We seek the strain along [010] under uniaxial stress at which the mean nearest-neighbour distance of SiGeN2O (Cm) reaches 1.728 Å within 0.001 Å, using calculations with PBE in VASP. The accessible settings are limited to 0, +1, +2 and +3 %.

The first run, at +1 %, gives 1.724 Å. The value so far is too low. Since stretching a crystal usually moves its atoms apart, the next setting is +2 %, which gives 1.727 Å. The target of 1.728 Å is thus met within tolerance, after two runs.